At which pressure does the lattice parameter a of Zr2TiVSi4 (Pmm2) reach 3.566 Å, within 0.003 Å? This is answered here by calculations with PBEsol in VASP 6.6.1. Calculations are available only at the following settings: 0, 3, 6, 9 and 12 GPa.

The first run, at 0 GPa, gives 3.621 Å. Because pressure usually shortens the lattice parameters, a result that is too high tells us which side to search on. The next run uses 3 GPa and gives 3.606 Å. The last two results, joined by a straight line, reach the target at about 11.0 GPa. Taking the nearest available setting, 12 GPa, gives 3.566 Å. The run at 12 GPa gives 3.566 Å, which meets the target. In total the search needed three runs.